Goal: a Young's modulus of 149.89 GPa, with a tolerance of 7.00 GPa. Candidates: 13 crystals that contain oxygen. Method: SevenNet-0 in SevenNet, one crystal per run.

For each candidate, earlier calculations have already given the formation energy:

| candidate | structure | formation energy (eV/atom) |
|---|---|---|
| Cs2PNO6 | Pm | −1.5691 |
| CsTiSeO | Pmm2 | −1.6552 |
| LaYSi2O7 | C2 | −3.2520 |
| AlAu2PbO4 | P-3m1 | −1.1070 |
| Zr2TiSiO8 | I-4 | −3.1353 |
| HfTiO | P2/c | −1.8720 |
| MgGeO2 | R-3m | −1.5729 |
| LuScAlInO6 | R3 | −2.8666 |
| TaAsO5 | P4/nmm | −2.0409 |
| Y2TaP3O | Immm | −1.4149 |
| HfTiCO | R3m | −1.7956 |
| TlAgO2 | R-3m | −0.5185 |
| BaHfSnPbO6 | P4/mmm | −2.4074 |

For crystals that contain oxygen, a higher formation energy has mostly come with a lower Young's modulus in earlier results, and the choice uses this.

1. First up: LuScAlInO6. Result: 164.37 GPa.
2. Too high. A crystal with a higher formation energy comes next: BaHfSnPbO6, at −2.4074 eV/atom. It gives 208.84 GPa.
3. The result for BaHfSnPbO6 moved away from the target, against the rule of thumb. Formation energy is not all that counts. To bring the value down, the next candidate has a higher formation energy: MgGeO2 (−1.5729 eV/atom). It returns 113.41 GPa.
4. A straight line through the last two results puts the target at a formation energy of about −1.8919 eV/atom. Closest among those left is HfTiO (−1.8720 eV/atom), which gives 209.46 GPa.
5. Joining the last two results by a straight line points to a formation energy of roughly −1.6865 eV/atom. CsTiSeO lies nearest with −1.6552 eV/atom and yields 25.32 GPa.
6. The last two points suggest, on a straight line, a formation energy of about −1.8019 eV/atom. With −1.7956 eV/atom, HfTiCO is the closest remaining choice, giving 150.41 GPa.

That matches 149.89 GPa within the tolerance, so this is the crystal.